### Dependence of the lattice parameter c of ZrTiSi2 (Pmn2_1) on share of Si replaced by Ge

The share of Si replaced by Ge required for the lattice parameter c of ZrTiSi2 (Pmn2_1) to reach 5.1419 Å, within a tolerance of 0.0009 Å, is located by a series of PET-OMAD-S runs in UPET. Runs could be performed at 0, 6.25, 12.5 and 25 % only.

A value of 5.1343 Å results from the initial calculation at 0 %.

The value from the first run at an extreme setting was found to be too low, which left settings on one side only. 12.5 % was taken next and gave 5.1439 Å.

The results at 0 % and 12.5 % lie on either side of the target, so 6.25 % is chosen next. It yields 5.1393 Å.

No setting meets the tolerance. The neighbouring settings 6.25 % and 12.5 % give results either side of the target of 5.1419 Å, but neither lies close enough. The nearer is 12.5 %, with 5.1439 Å, and a straight line between the two results reaches 5.1419 Å at about 9.8 %.